Selecting a crystal from crystals of space group P6_3/mcm by its volume per atom

In this protocol the volume per atom of 8 crystals of space group P6_3/mcm is calculated one crystal after the other with PBE in VASP 6.6.1 until one of them reaches 34.5 Å³ within 1.0 Å³.

The following table lists the mean atomic mass of each candidate, which is already known.

```
candidate	mean atomic mass (u)
Mg3H	18.48
TaP3	68.47
LiAs5	63.59
B3O	12.11
Mg3Cd2Te3	85.07
Li3Si	12.23
CsLa3	137.41
BaNa3	51.58
```

In earlier results for crystals of space group P6_3/mcm, those with a higher mean atomic mass have mostly shown a larger volume per atom too, and the selection of candidates relies on this.

The search starts with Mg3H, whose volume per atom is calculated to be 17.2 Å³.

Since the result lies below the target, we turn to a crystal with a higher mean atomic mass, namely Mg3Cd2Te3 at 85.07 u. It gives 32.3 Å³.

Because the last result is too low, we move to CsLa3, whose mean atomic mass of 137.41 u is higher. The calculation yields 41.1 Å³.

With the target set at 34.5 Å³, the computed values and the rule behind the search indicate that the crystal sought should have a mean atomic mass somewhere between 85.07 u and 137.41 u. None of the untried candidates lies in that range, so the search ends after three runs. The result that came nearest was 32.3 Å³, obtained for Mg3Cd2Te3.